In this exercise, the degree of spin polarisation near the Fermi level of 8 crystals of space group Im-3m is calculated candidate by candidate with PBEsol in VASP 6.6.1, until one is found at 5.1 % within 1.0 %.

We begin from the values of volume per atom found in earlier calculations, which are given for each candidate in the table.

```
candidate  volume per atom (Å³)
Rh3Ru5                    13.81
Co7Ru                     11.09
Ti3Ru5                    14.02
Al4CoNi3                  11.64
Ti4Al3Ru                  15.25
Ga4CoIr3                  13.34
Ni7Ru                     10.90
PtRu7                     14.00
```

Among crystals of space group Im-3m, a larger volume per atom has mostly gone together with a lower degree of spin polarisation near the Fermi level in earlier results. We use this tendency to choose among the candidates. The first calculation, for PtRu7, yields a degree of spin polarisation near the Fermi level of 1.7 %. This is too low, so a crystal with a smaller volume per atom is taken next: Rh3Ru5, with a volume per atom of 13.81 Å³. It gives 5.6 %. The value is within the tolerance of the target, and this crystal is the one sought.